On finding a specified minimum direct gap among crystals of three elements

The question is which of 13 crystals of three elements has a minimum direct gap of 1.3 eV, within 0.1 eV. The minimum direct gap is calculated for one candidate at a time with PBE in CP2K 2026.2. From earlier calculations, the volume per atom of the candidates is as follows.

| candidate | structure | volume per atom (Å³) |
|---|---|---|
| MgSn5O6 | Cm | 19.459 |
| Ga2AsP | P-4m2 | 22.421 |
| ZrCoAs | half-Heusler | 16.725 |
| HfTiO4 | I4_1/amd | 12.272 |
| Pb3Te2Se | P-3m1 | 33.904 |
| CuSbS2 | C2/c | 21.896 |
| GaAlSb2 | P-4m2 | 30.332 |
| ZrHf3S8 | P-42m | 20.505 |
| TiFeTe | half-Heusler | 17.201 |
| TiCoAs | half-Heusler | 14.762 |
| Cs2PtI6 | Fm-3m | 45.545 |
| AgGaS2 | R3m | 19.710 |
| Rb2ZrCl6 | Fm-3m | 31.667 |

Earlier results for crystals of three elements show that those with a larger volume per atom mostly have a smaller minimum direct gap. This guides the choice of the next candidate.

Starting with AgGaS2, one obtains 0.8 eV.

Too low a result calls for a smaller volume per atom. The candidate TiCoAs, at 14.762 Å³, gives 2.0 eV.

A straight line through the last two results places the target at a volume per atom of about 17.648 Å³. Of the remaining candidates, TiFeTe comes nearest (17.201 Å³), and it gives 1.3 eV.

The crystal thus meets the target of 1.3 eV, and no further candidate is examined.